Among 15 crystals that contain germanium, we look for one whose quasiparticle mass enhancement is 1.47, allowing 0.02. Each candidate's quasiparticle mass enhancement is calculated in turn using PBEsol+DMFT in w2dynamics 1.1.5 on the bands of Quantum ESPRESSO 7.5. The geometries were taken from an earlier relaxation with r2SCAN, a method different from the one used here. The calculations assume a paramagnet at 600 K.

From earlier calculations, the maximum lasting d-shell moment of each candidate is already known, and the values are listed below.

```
candidate,structure,max. lasting moment of a d shell (μB)
Ga2Ni9Ge,P-3m1,0.2
Ga2Co3GeSn,C2/c,0.3
LiCo2Ge,Heusler,0.1
TiSiGe,F222,0.1
NiGe2,fluorite,0.0
RuGe,CsCl type,0.0
GaRu3Ge2,P6/mmm,0.3
ScRhGe,P-62m,0.0
Co3NiSi3Ge,R3,0.1
ZrTiSi2Ge2,F222,0.1
Ti2SiGe,Cmmm,0.1
ZrTiGe,I4/mmm,0.2
Ni2Ir2SiGe,P4mm,0.1
MoGe2,I4/mmm,0.0
ScRuGe,P-62m,0.1
```

For crystals that contain germanium, earlier results indicate that the maximum lasting d-shell moment and the quasiparticle mass enhancement mostly rise together, with a larger maximum lasting d-shell moment going with a larger quasiparticle mass enhancement. We let this guide the search. The search starts with RuGe, for which the result is 1.09. As this falls short, the next choice is Ga2Ni9Ge, whose maximum lasting d-shell moment of 0.2 μB is larger, and its result is 1.67. The result is too high, so we pick LiCo2Ge, which has a smaller maximum lasting d-shell moment of 0.1 μB. Its calculation gives 1.47. This is the crystal we were looking for, so the search ends here after three runs.